### Finding the biaxial strain in the (001) plane that gives Nb5C2N3 (Immm) a desired mean nearest-neighbour distance

To find out which biaxial strain in the (001) plane gives Nb5C2N3 (Immm) a mean nearest-neighbour distance of 2.215 Å, within 0.002 Å, we carry out a series of PBE calculations in VASP 6.6.1. Calculations are available only at the following settings: -2.4, -1.2, 0, +1.2 and +2.4 %.

We begin at 0 % and obtain 2.198 Å. With the result too low, we can rely on a simple physical fact: stretching a crystal usually moves its atoms apart. The setting that this suggests next is +2.4 %, and it gives 2.214 Å. With that, the target is met within the tolerance, and the search ends.